We look for the pressure that brings the lattice parameter a of LaNbAlPbO6 (F-43m) to 7.7976 Å (tolerance 0.0100 Å), calculating with MACE-MPA-0 in MACE 0.3.16. Settings available for runs: 0, 5, 10 and 20 GPa. Intermediate values are not covered.

The search begins at 0 GPa, with a result of 7.9240 Å. The value so far is too high. Since pressure usually shortens the lattice parameters, the next setting is 5 GPa, which gives 7.8586 Å.

The last two runs, joined by a straight line, point to about 9.7 GPa. The closest setting we can use is 10 GPa, giving 7.8001 Å. This meets the target of 7.7976 Å within tolerance, and the search ends after three runs in total.

All runs from this page are collected below in the order they were carried out.

| pressure (GPa) | a (Å) |
|---|---|
| 0 | 7.9240 |
| 5 | 7.8586 |
| 10 | 7.8001 |